For Al (fcc), the lattice parameter a depends on the pressure. This search finds the pressure that gives a lattice parameter a of 3.95 Å, within 0.01 Å. The calculations are done with PBEsol in SIESTA 5.4.2. Only the settings 0, 2.5, 5 and 10 GPa are available for runs.

The search starts at 0 GPa. The result is 4.02 Å. The current value is too high. It is known that pressure usually shortens the lattice parameters. The search therefore moves to 5 GPa, which gives 3.95 Å. This value lies within the tolerance. The search is complete after two runs.